Effective electron mass of LaClO (P4/nmm) as a function of biaxial strain in the (100) plane

At which biaxial strain in the (100) plane does the effective electron mass of LaClO (P4/nmm) reach 0.81 mₑ, within 0.01 mₑ? Calculations with LAK in VASP 6.6.1 answer this. The settings available for runs are 0, +1.5, +3 and +4.5 %, and no others.

The first run, at 0 %, gives 0.78 mₑ. The first run sat at the edge of the available settings. Its value came out too low. All remaining candidates lie on one side, and +3 % is next. It yields 0.86 mₑ. The last two runs, joined by a straight line, hit the target near +1.1 %. The closest available setting is +1.5 %, which gives 0.81 mₑ. The tolerance is met, so the search ends. It took three runs in total.

The table below lists all runs in the order they were made.

```
strain (%)	electron mass (mₑ)
0	0.78
3	0.86
1.5	0.81
```